Question: at which thickness of a film with (110) faces does the density of states near the Fermi level of AlCo (CsCl type) reach 0.86 states/eV per atom, within 0.02 states/eV per atom? Calculations with vdW-DF-cx in VASP are used to answer it. Structures used here had been relaxed beforehand with PBEsol. Runs are available only at 6, 8, 10 and 12 Å.

Run 1 was made at 8 Å and gave 0.71 states/eV per atom. Since the value is too low and the direction is not yet known, a second run was made at 10 Å. It gives 0.59 states/eV per atom. The value moved away from the target. At 6 Å, on the other side, it is 0.85 states/eV per atom. Since this is within tolerance, the search ends after three runs.